The question is which share of Nb replaced by V gives TaNb3O8 (C2/m) a volume per atom of 11.7 Å³, allowing 0.1 Å³. It is settled by PBE calculations in VASP 6.6.1. Calculations are available only at the following settings: 0, 33.3, 66.7 and 100 %.

At 0 %, the starting point, the result is 12.0 Å³. Too high a value at the very first setting, which lies at one end of the range, leaves settings on one side only. Of these, 66.7 % is tried next and gives 11.2 Å³. A straight line through the last two runs reaches the target at about 25 %. The nearest available setting is 33.3 %, which gives 11.7 Å³. Here the result is close enough to 11.7 Å³ to fall within the tolerance, which ends the search.